The question was at which pressure the volume per atom of KF (rock salt) reaches 18.06 Å³, within 0.20 Å³. It was answered by calculations with PBEsol in Quantum ESPRESSO 7.5. Runs can only be carried out at the following settings: 0, 2.5, 5, 7.5 and 10 GPa.

First, a run at 0 GPa was made, giving 18.68 Å³. It is known that pressure lowers the volume per atom. With the current value too high, the search was therefore moved to 5 GPa, where 16.66 Å³ was found. A linear estimate from the last two runs puts the target at about 1.5 GPa, so the nearest setting available, 2.5 GPa, was used next. It gave 17.50 Å³. The target of 18.06 Å³ could not be met within the tolerance. It falls between the results for 0 GPa and 2.5 GPa, two neighbouring settings, and of these 2.5 GPa is closer, with 17.50 Å³. Interpolating linearly between the two results places the target at about 1.3 GPa.